Screening of crystals that contain potassium for effective electron mass

The task is to identify which of 12 crystals that contain potassium has an effective electron mass of 0.317 mₑ, within 0.008 mₑ. The effective electron mass is calculated for one candidate at a time with PBEsol in GPAW. Values of the minimum direct gap from earlier calculations are available for all candidates and are tabulated below.

```
candidate   structure  minimum direct gap (eV)
K2GeSnCl6          Pm                      2.8
KMgP           P4/nmm                      1.8
CsKInAgCl6     P4/nmm                      0.7
K4CdP2           R-3m                      1.0
KLiCdTe2        I-4m2                      1.4
KSn2BiO6         Amm2                      2.2
K4ZnSb2        C222_1                      1.0
KAgCl2          P-3m1                      2.6
KZnSb          P6_3mc                      0.3
KLiTe          P4/nmm                      2.5
K2AgSbBr6       Fm-3m                      1.8
K5CuSe3         P-62m                      0.7
```

The selection relies on a trend seen in earlier results for crystals that contain potassium: those with a larger minimum direct gap mostly have a larger effective electron mass. The search begins with K4ZnSb2. Its effective electron mass is calculated as 0.194 mₑ. The result lies below the target, so KLiCdTe2 is taken next because of its larger minimum direct gap of 1.4 eV. It gives 0.153 mₑ. The calculation for KLiCdTe2 runs against the rule of thumb, moving the result away from the target. Other influences besides the minimum direct gap must be present. The search continues. To raise the result, the next crystal has a larger minimum direct gap: K2AgSbBr6, at 1.8 eV. Its calculation gives 0.263 mₑ. Since the result falls short of the target, the next candidate should have a larger minimum direct gap. This is KSn2BiO6 (2.2 eV), which gives 0.320 mₑ. This is the crystal that was sought, and the search ends.